Screening crystals of two elements for a target volume per atom

13 crystals of two elements are candidates. Goal: volume per atom 23.511 Å³ within 0.500 Å³. The volume per atom of each is computed in turn with PBE in the unnamed code.

The mean atomic mass of each candidate is already known:

```
candidate  structure  mean atomic mass (u)
Si2Sn3         P-6m2                  82.5
Li2Si3         P-3m1                  19.6
IrP             I4mm                 111.6
TaPb2         I4/mmm                 198.4
Rb4S3          Pm-3m                  62.6
AlO6           P-3m1                  17.6
Si2N            Immm                  23.4
RhGe2         P6/mmm                  82.7
Si5O12            P2                  19.6
Al2O3          P-3m1                  20.4
Ru2C5          P-3m1                  37.5
Ta6Mo           R-3m                 168.8
PtF2           P-3m1                  77.7
```

Among crystals of two elements, a higher mean atomic mass mostly goes with a larger volume per atom, according to earlier results. The search uses this.

1. Starting with PtF2, the calculation gives 11.012 Å³.
2. That is too low. Next comes a crystal with a higher mean atomic mass: Ta6Mo, at 168.8 u. It gives 17.866 Å³.
3. The value is too low. TaPb2, with a higher mean atomic mass of 198.4 u, comes next and gives 23.608 Å³.

With a target of 23.511 Å³, this crystal meets the criterion, and no further crystals are needed.